For Na2HfMoO6 (R3), a minimum direct gap of 1.779 eV is wanted, with a tolerance of 0.010 eV. The strain along [1-100] under uniaxial stress is changed from run to run, and the minimum direct gap is calculated each time with PBE in SIESTA 5.4.2. For the relaxation of the crystal structures, which was done before these calculations, PBEsol had been used. For this question, the settings at which runs can be carried out are 0, +0.5, +1 and +1.5 %, and no others.

The first run is made at +1.5 %, and a value of 1.492 eV is obtained. A value that is too low was found at the first setting, which lies at the edge of the available range. All remaining candidates are on one side of it. +0.5 % is therefore chosen, and the result is 1.756 eV. Since the last step was in the right direction but too short, the next run is made at 0 %, further along. It gives 1.780 eV. The difference from the target, 1.779 eV, is now within the tolerance, so the search can be ended. If the runs are interpolated, exactly 1.779 eV would be reached at about +0.021 %.